A search among films that contain gallium for a given band gap

Which of 10 films that contain gallium has a band gap of 1.27 eV, within 0.10 eV? The band gap is calculated with PBEsol in Quantum ESPRESSO 7.5, one candidate at a time. The candidates and their mean nearest-neighbour distances, as obtained in earlier calculations, are as follows.

| candidate | crystal structure | film | mean nearest-neighbour distance (Å) |
|---|---|---|---|
| Li2AlGaO4(010) | C2/m | 7.1 Å | 1.896 |
| GaInBi2(11-20) | P3m1 | 9.2 Å | 2.772 |
| Ga3InP4(010) | Cm | 9.8 Å | 2.359 |
| Ga5As4P(11-20) | R3m | 6.0 Å | 2.413 |
| GaIn2P3(11-20) | P3m1 | 8.1 Å | 2.427 |
| Al2GaN3(100) | Cmc2_1 | 14.1 Å | 1.869 |
| GaP(11-20) | wurtzite | 3.8 Å | 2.282 |
| GaInSbN(11-20) | P3m1 | 7.7 Å | 2.133 |
| GaInP2(110) | – | 8 Å, Ga at the surface | 2.502 |
| AlGa2N3(010) | Imm2 | 4.7 Å | 1.856 |

Within films that contain gallium, earlier results link a larger mean nearest-neighbour distance to a smaller band gap in most cases. Candidates are chosen with this in mind.

We start with Ga5As4P(11-20): 0.18 eV.

To bring the value up, GaInSbN(11-20) is chosen for its smaller mean nearest-neighbour distance of 2.133 Å. It yields 0.19 eV.

That is too low, so a crystal with a smaller mean nearest-neighbour distance comes next: AlGa2N3(010), with a mean nearest-neighbour distance of 1.856 Å. It gives 1.33 eV.

The calculation for AlGa2N3(010) gives 1.33 eV, which meets the target. In total, three runs were needed.